Finding the pressure that gives LaAlO3 (cubic perovskite) a chosen change in volume per atom

For LaAlO3 (cubic perovskite), we search for the pressure that brings the change in volume per atom to -2.072 %, allowing a deviation of 0.200 %. All runs use LDA in CP2K. Only the following settings are available for runs: 3, 6, 9 and 12 GPa.

Starting at 12 GPa, we find -4.842 %.

An initial calculation at the limit of the range gave a value below the target. Only settings in one direction are therefore left, and 6 GPa follows with -2.568 %.

We moved in the right direction, but not far enough. The next run, at 3 GPa, gives -1.330 %.

No setting meets the target of -2.072 %. Its value lies between the results for the neighbouring settings 3 GPa and 6 GPa, but both miss the tolerance. The nearer one is 6 GPa, which gives -2.568 %. Interpolating linearly between them, the target would be reached at about 4.8 GPa.